Calculations with rev-vdW-DF2 in VASP 6.6.1 are used to find out at which biaxial strain in the (0001) plane the mean nearest-neighbour distance of GeBi3SbS7 (P3m1) equals 2.7388 Å, within 0.0010 Å. Only the following settings are available for runs: -3, -2, -1 and 0 %.

We begin at 0 % and obtain 2.7486 Å. Because stretching a crystal usually moves its atoms apart, a result that is too high points toward -1 %. Running at -1 %, we obtain 2.7395 Å. That is within the tolerance, and the search is complete.